Calculations with r2SCAN in VASP 6.6.1 were used to find the strain along [0001] under uniaxial stress at which Sc2AlBiO6 (R3) attains a band gap of 3.004 eV, within 0.009 eV. Before the present calculations, all structures had been relaxed using PBEsol. Runs are restricted to the settings -2, -1, 0, +1 and +2 %.

The search was begun at 0 %, where 2.912 eV was obtained. As the value was too low and the direction of change was not yet known, a second run was made at +2 %. It gave 3.002 eV. This result is within the tolerance, so the search was concluded.